Aim of this experiment: find the strain along [010] under uniaxial stress that brings the density of ZrTi2N3 (Immm) to 6.09 g/cm³ (tolerance 0.01 g/cm³). Method: PET-MAD-S 1.6, as implemented in UPET. Each run must use one of the settings -3, -2, -1 and 0 %. Other settings are not available.

Run 1 is made at 0 %. Result: 6.05 g/cm³. Known from physics: stretching a crystal usually lowers its density. With the current value too low, the search moves to -2 % and obtains 6.12 g/cm³.

A straight line through the two latest points gives about -1.1 %. We run the nearest available setting, -1 %, and get 6.09 g/cm³. The result is within the tolerance, which completes the search. In total we made three runs.